# Working out the share of Hf replaced by Zr needed for a given band gap in BaSrHf2O6 (Cmcm)

The question was at which share of Hf replaced by Zr the band gap of BaSrHf2O6 (Cmcm) would reach 3.653 eV, within 0.020 eV, and we answered it with PBE calculations in SIESTA. The geometries came from an earlier relaxation with r2SCAN. Only the settings 0, 25, 50, 75 and 100 % are admissible for the calculations.

Our first try was at 75 %, which came out at 3.426 eV. Since the result was too low and one run said nothing about the direction, the next run went at 100 %. It came out at 3.340 eV. A straight line through the last two runs reached the target at about 9 %. The nearest setting available was 0 %, and it gave 3.785 eV. From the last two runs, a linear estimate gave about 30 %. We could not run exactly there, so we took 25 % and got 3.642 eV. This result was close enough to the target of 3.653 eV, and the search ended after four runs.